**Matching a wanted formation energy among crystals of four elements**

The task: find among 11 crystals of four elements one whose formation energy is -0.8252 eV/atom, within 0.1000 eV/atom. I worked through the candidates one at a time with PBEsol in SIESTA 5.4.2.

I started from earlier calculations, which provide the mean nearest-neighbour distance of every candidate, as listed below.

\begin{tabular}{lrr}
\hline
candidate & structure & mean nearest-neighbour distance (Å) \\
\hline
CaPt6PbO8 & Pm-3 & 2.12 \\
SbAsTe2S & Cm & 2.71 \\
Sr2ZrTiO6 & P4/m & 2.11 \\
Na2LiSb3S6 & P2/m & 2.66 \\
Al3InSb3N & R3m & 2.28 \\
CsRbBi2F8 & P2/m & 2.42 \\
Ba2NbPbO6 & P4/mmm & 2.22 \\
Rb3Ta3B2O12 & P-62m & 1.85 \\
Sr2ZrHfO6 & P4mm & 2.17 \\
Ca2SnPBr3 & P4/mmm & 2.90 \\
BeGaAgS3 & P-1 & 2.18 \\
\hline
\end{tabular}

Earlier results offer a useful hint for crystals of four elements. Those with a larger mean nearest-neighbour distance mostly also have a higher formation energy, so I chose with that in mind.

First up is Sr2ZrTiO6, with a formation energy of -3.4462 eV/atom. That is too low, so next comes a crystal with a larger mean nearest-neighbour distance: SbAsTe2S, with 2.71 Å. It gives 0.0287 eV/atom. The linear estimate from the last two results is a mean nearest-neighbour distance of about 2.56 Å. Na2LiSb3S6, with 2.66 Å, is nearest among those left and gives -0.7604 eV/atom. This is the crystal I was looking for, and the search ends after three runs.